### Searching crystals that contain oxygen for a given minimum direct gap

Here's a search through 12 crystals that contain oxygen for a minimum direct gap of 3.320 eV (tolerance 0.070 eV). Each minimum direct gap is a WC calculation in SIESTA, done one candidate at a time.

The table below lists the formation energy of each candidate, as known from earlier calculations.

```
candidate	formation energy (eV/atom)
BaSr2Ti3O9 (Cmmm)	-3.4837
BaSr2Hf3O9 (Cmmm)	-3.6529
BaSrZr2O6 (Fm-3m)	-3.4929
NbBO4 (I4_1/amd)	-2.7472
BaSr2Zr3O9 (Cmmm)	-3.5617
ZnCdSnO4 (Imma)	-1.4434
SrHfTiPbO6 (F-43m)	-3.0106
SiO2 (rutile)	-2.8315
BaCaZr2O6 (Amm2)	-3.4479
BaSrZr2O6 (Cmmm)	-3.5779
Zr2HfTiO8 (I-4)	-3.5335
Sr2TaBiO6 (Pmm2)	-2.6309
```

What helps here is that, in earlier results for crystals that contain oxygen, a higher formation energy has mostly come with a smaller minimum direct gap. So the formation energy can guide which one to check.

First up: SrHfTiPbO6, with a minimum direct gap of 2.533 eV. The value falls short, so the search moves to a lower formation energy. BaSr2Ti3O9, with −3.4837 eV/atom, comes out at 2.011 eV. BaSr2Ti3O9 went in the opposite direction to what the formation energy suggested, so the formation energy is only a rough guide. Since the result is below the target, I picked a crystal with a lower formation energy, BaSrZr2O6 (Cmmm) with −3.5779 eV/atom, and got 3.283 eV. This crystal fits 3.320 eV, which means the search is over after three runs.